It was to be determined which of 11 crystals that contain aluminium has a Young's modulus of 206 GPa within 10 GPa. Candidates were calculated one after the other using the unnamed code at the PBE level. The candidates are listed below together with their formation energy, taken from earlier calculations.

```
candidate                  formation energy (eV/atom)
YSc3AlN5 (R3m)                                  -1.61
AlGaIn2O6 (Pm)                                  -1.95
Ga3AlAs4 (P-4m2)                                -0.38
SrAl2GaSi (P-3m1)                               -0.23
La2YAl3O9 (P-3m1)                               -3.23
Al2Co (I4/mmm)                                  -0.41
ScAlO3 (cubic perovskite)                       -2.82
AlGa5N6 (Cm)                                    -0.60
Y2ScAlO6 (R3)                                   -3.28
AlIn3Sb2P2 (Cm)                                 -0.19
Zn2Cr3AlS8 (R-3m)                               -0.84
```

Since, for crystals that contain aluminium, a higher formation energy has mostly been accompanied by a lower Young's modulus in earlier results, candidates are chosen with this in view.

The calculations began with SrAl2GaSi, whose Young's modulus came out as 66 GPa. A result below the target was obtained, so AlGaIn2O6 was selected, having a lower formation energy of -1.95 eV/atom. The calculation gave 203 GPa. The target of 206 GPa is thus met within the tolerance, and the search is concluded after two runs.